# Density of CsKMgSe2 (P-4m2) as a function of pressure

Task: find the pressure at which CsKMgSe2 (P-4m2) has a density of 3.771 g/cm³, give or take 0.030 g/cm³. Each run uses PBEsol in GPAW. We can only run the calculations at 0, 1.5, 3 and 4.5 GPa.

A first calculation at 0 GPa gives 3.516 g/cm³. The current value is too low. It is known that pressure raises the density. This points towards 1.5 GPa, which gives 3.707 g/cm³.

That step went the right way but not far enough. We go further, to 4.5 GPa. This gives 4.016 g/cm³. Since the target falls between the values at 1.5 GPa and 4.5 GPa, we pick 3 GPa next. It yields 3.871 g/cm³. Settings 1.5 GPa and 3 GPa sit next to each other. Their results lie either side of 3.771 g/cm³. Neither falls within the tolerance. The best available is 1.5 GPa, at 3.707 g/cm³. Drawing a line between the two results gives about 2.1 GPa.